### AlCo (C2/m): adjusting thickness of a film with (001) faces to reach a set work function

The work function of AlCo (C2/m) should come to 4.448 eV, within 0.001 eV. The thickness of a film with (001) faces that achieves this is sought with PBEsol in the unnamed plane-wave code. At 3.9, 7.8, 11.6 and 15.5 Å a run is possible, and at no other setting.

A first calculation at 7.8 Å returns 4.401 eV.

The value falls short of the target. To find the direction, a second run is made at 15.5 Å. Result: 4.448 eV.

This lies within the tolerance. Done in two runs.